**Search for a given Debye temperature in crystals that contain nickel**

Question: which of 13 crystals that contain nickel has a Debye temperature of 745 K, within 20 K? The Debye temperature is calculated with MACE-MPA-0 in MACE, one candidate at a time.

The mean atomic mass of each candidate is already known:

| candidate | mean atomic mass (u) |
|---|---|
| Ti3Co2NiSi3 (Amm2) | 44.93 |
| Fe3NiB2 (Fmm2) | 41.31 |
| Ni2Pd4Ge3 (Amm2) | 84.55 |
| MnFe2Ni7Pd2 (Pmm2) | 65.86 |
| Fe3NiB4 (Imm2) | 33.68 |
| Ni2AgAu (Pmm2) | 105.56 |
| Co4Ni3Mo (P-4m2) | 63.47 |
| Ni6Sn2BiSb (Pmm2) | 92.03 |
| FeNiSb (P-62m) | 78.77 |
| NiIr3Si8 (Pmmm) | 71.67 |
| Co2NiRh (Pmm2) | 69.87 |
| NiW3 (Cu3Au type) | 152.55 |
| CoNiB2 (P2_1/m) | 34.81 |

The choice is guided by earlier results for crystals that contain nickel: a higher mean atomic mass has mostly come with a lower Debye temperature. Starting with CoNiB2, the calculated Debye temperature is 666 K. To go up, the next choice is Fe3NiB4, whose mean atomic mass of 33.68 u is lower. It gives 738 K. This is the crystal that was wanted, and the search ends.